The target is an in-plane stress of 1.7 GPa ± 0.2 GPa for CuHg3S4 (Pmm2). The biaxial strain in the (010) plane is varied, and each setting is evaluated with PBEsol in VASP 6.6.1. The runs are restricted to the settings -2, -1, +1 and +2 %.

An initial calculation at -1 % resulted in -0.9 GPa. As the result is too low and more stretching needs more tensile stress, the search was moved accordingly. With +1 %, 0.9 GPa was obtained. A straight line through the last two runs reaches the target at about +1.9 %. The nearest available setting, +2 %, gave 1.8 GPa. The target of 1.7 GPa is thereby met within the tolerance, and the search was stopped.